Which strain along [001] under uniaxial stress gives Zr3HfO8 (Pmm2) a mean nearest-neighbour distance of 2.064 Å, within 0.001 Å? We find out by calculation with r2SCAN in VASP. Only the settings 0, +1, +2 and +3 % are open to us.

We begin at +2 %. The result is 2.060 Å. Too low so far. We cannot yet tell which way to move. The second run, at +3 %, yields 2.056 Å. A linear estimate from the last two runs points to about +1.0 %. The closest setting we can use is +1 %. The result there is 2.064 Å. The target was 2.064 Å. This result lies within the tolerance, so we stop after three runs.

The table lists every run described above, in the order in which it was made.

| strain (%) | mean nearest-neighbour distance (Å) |
|---|---|
| 2 | 2.060 |
| 3 | 2.056 |
| 1 | 2.064 |